## Screening films that contain oxygen by ionisation energy

The task is to find, among 14 films that contain oxygen, one with an ionisation energy of 4.75 eV within 0.20 eV. Candidates are calculated one after another using PBE in Quantum ESPRESSO. The crystal structures had been relaxed with r2SCAN before these calculations were carried out.

The following table gives the band gap for each candidate, as found in earlier calculations.

```json
[
  {"candidate": "ZrSeO(100)", "crystal structure": "P4/nmm", "film": "5.5 Å", "band gap (eV)": 0.863},
  {"candidate": "NaLaO2(11-20)", "crystal structure": "R-3m", "film": "7.2 Å", "band gap (eV)": 2.378},
  {"candidate": "ZrSiGe2O8(010)", "crystal structure": "Cmmm", "film": "9.6 Å", "band gap (eV)": 1.934},
  {"candidate": "In2O3(100)", "crystal structure": "C2/m", "film": "17.4 Å", "band gap (eV)": 0.809},
  {"candidate": "Y2O3(010)", "crystal structure": "Pccn", "film": "12.1 Å", "band gap (eV)": 2.324},
  {"candidate": "Nb2O5(110)", "crystal structure": "C2/m", "film": "11.0 Å", "band gap (eV)": 2.404},
  {"candidate": "ZrO2(010)", "crystal structure": "P2_1/c", "film": "5.2 Å", "band gap (eV)": 2.120},
  {"candidate": "HfSnO4(110)", "crystal structure": "I4_1md", "film": "9.6 Å", "band gap (eV)": 2.461},
  {"candidate": "Cs2O(11-20)", "crystal structure": "R-3m", "film": "10.3 Å", "band gap (eV)": 0.777},
  {"candidate": "SiO2(0001)", "crystal structure": "P3_221", "film": "9.1 Å", "band gap (eV)": 3.862},
  {"candidate": "NaNO2(100)", "crystal structure": "Imm2", "film": "8.9 Å", "band gap (eV)": 2.253},
  {"candidate": "Sr2PdO3(001)", "crystal structure": "Immm", "film": "12.7 Å", "band gap (eV)": 0.272},
  {"candidate": "MgZnO2(11-20)", "crystal structure": "P-6m2", "film": "7.0 Å", "band gap (eV)": 1.385},
  {"candidate": "LaCuO2(11-20)", "crystal structure": "R-3m", "film": "3.8 Å", "band gap (eV)": 2.328}
]
```

To guide the choice, we rely on earlier results for films that contain oxygen: where the band gap is larger, the ionisation energy is mostly higher as well.

For Sr2PdO3(001), the first candidate, the calculated ionisation energy is 2.78 eV. This is too low, so the next candidate should have a larger band gap: MgZnO2(11-20), with 1.385 eV. It gives 4.76 eV. That matches the target of 4.75 eV within the tolerance, and the search is complete after two runs.